## Adjusting pressure to reach a target lattice parameter c for ZnHgSe2 (P3m1)

This search looks for the pressure at which the lattice parameter c of ZnHgSe2 (P3m1) equals 26.758 Å within 0.020 Å. Each run is a PBEsol calculation in SIESTA. Calculations can be run at 0, 1.5, 3 and 4.5 GPa, but not at values in between or beyond these.

I start at 0 GPa, which gives 27.113 Å. At this point the result was too high. It is known that pressure usually shortens the lattice parameters, so the next run used 3 GPa and gave 26.844 Å.

A straight line through the last two runs reaches the target at about 4.0 GPa. The nearest available setting is 4.5 GPa, which gives 26.756 Å. With that, the target is met and no further runs are needed.